At which biaxial strain in the (001) plane does GeO2 (Pccn) reach a density of 3.544 g/cm³, within 0.006 g/cm³? PET-OMAD-S+D3(BJ) calculations in UPET 0.3.1 answer this. Runs are possible only at 0, +1.5, +3 and +4.5 %.

A first run at 0 % yields 3.655 g/cm³.
The value is too high. Since stretching a crystal usually lowers its density, the next setting is +1.5 %, which gives 3.626 g/cm³.
A straight line through the last two runs reaches the target near +5.7 %. The nearest available setting, +4.5 %, gives 3.541 g/cm³.
The target of 3.544 g/cm³ is met within the tolerance, and the search stops here.